**Finding the biaxial strain in the (111) plane that gives W (bcc) the wanted product of resistivity and mean free path**

To find the biaxial strain in the (111) plane that brings the product of resistivity and mean free path of W (bcc) to 9.07 ×10⁻¹⁶ Ω m², within a tolerance of 0.04 ×10⁻¹⁶ Ω m², a sequence of r2SCAN calculations was run with the unnamed plane-wave code. It should be kept in mind that the available settings are limited to -2, -1, 0, +1 and +2 %.

The search begins at −2 %, where the result is 8.51 ×10⁻¹⁶ Ω m². A value that is too low at the very end of the range leaves only the settings on one side to be tried, and the search accordingly moved to 0 %, where the result was 8.87 ×10⁻¹⁶ Ω m². A straight line through the last two runs reaches the target at about +1.1 %, and the nearest available setting, +1 %, gives 9.08 ×10⁻¹⁶ Ω m². This lies within the tolerance, and the search ended there.